Which of these 14 crystals of three elements has a mean nearest-neighbour distance of 2.427 Å, within 0.030 Å? The mean nearest-neighbour distance is calculated with PET-OMAD-S in UPET, one candidate at a time.

We already have the mean atomic mass for all candidates, as shown here:

```
candidate          mean atomic mass (u)
MgGeSe3 (R-3)                      66.8
ScGaCu2 (Heusler)                  60.4
BaLaAl8 (Cmmm)                     49.2
ZnGeTe3 (Pm)                      104.2
Ga3InO6 (Cm)                       42.0
Mg2Zn3O5 (R-3m)                    32.5
Zn3GaN4 (P-43m)                    40.2
Zr2CN (P4/mmm)                     52.1
ReW6Mo (P2/m)                     173.2
Sr3Mo2O7 (I4/mmm)                  47.2
InBi3N4 (I4/mmm)                   99.7
Zn2AsBr (R3m)                      71.4
TiVGa5 (Pmc2_1)                    63.9
CaSO4 (Cmcm)                       22.7
```

Among crystals of three elements, a higher mean atomic mass has mostly gone with a larger mean nearest-neighbour distance in earlier results, and the search uses that as a guide. First up is Sr3Mo2O7. Its mean nearest-neighbour distance comes out at 2.120 Å. Too low. We move to a higher mean atomic mass and try Zn2AsBr (71.4 u), which gives 2.428 Å. That matches the target of 2.427 Å, so the search ends here.